A worked search: minimum optical phonon frequency across crystals that contain tellurium

We have 11 crystals that contain tellurium. We want one with a minimum optical phonon frequency of 23.31 cm⁻¹, give or take 2.00 cm⁻¹. Each candidate is calculated in turn, using PBE in VASP. Below is the known mean atomic mass of each candidate.

```
candidate             mean atomic mass (u)
Zn3Cd2TeSe4 (Imm2)                      86
LiInTe2 (P3m1)                          94
Zn2Cd2TeS3 (P3m1)                       72
ZnHgTeSe (Pmm2)                        118
Zn4HgTeSe4 (Imm2)                       91
Al2TeC (R3m)                            48
CaPbTe2 (P4/mmm)                       126
ScCuTeO (Pmm2)                          63
Cu2Te (antifluorite)                    85
ZnCdHg2Te4 (Pmm2)                      136
Mg4TeSe2S (P3m1)                        52
```

We can use a trend seen in crystals that contain tellurium. Those with a higher mean atomic mass mostly have a lower minimum optical phonon frequency. Candidate one is Cu2Te, with a result of 86.20 cm⁻¹. Above the target, so the next candidate should have a higher mean atomic mass. ZnCdHg2Te4, at 136 u, gives 22.91 cm⁻¹. This crystal meets the target, 23.31 cm⁻¹, and we stop after two runs.